Finding the biaxial strain in the (001) plane that gives HfTi2GeO8 (Pmm2) the wanted mean nearest-neighbour distance

The question was at which biaxial strain in the (001) plane the mean nearest-neighbour distance of HfTi2GeO8 (Pmm2) comes to 1.914 Å, within 0.001 Å. I answered it by calculations with rVV10 in the unnamed code. Runs are possible only at the following settings: -3, -2, -1 and 0 %.

I began at -3 %, which gave 1.888 Å. With the result too low, I relied on the fact that stretching a crystal usually moves its atoms apart. That points towards -1 %, which gave 1.905 Å. A linear estimate based on the last two runs gives about +0.1 %, so I took the nearest available setting, 0 %. It gave 1.914 Å. As this is within the tolerance, no further runs were needed. The search took three runs in total.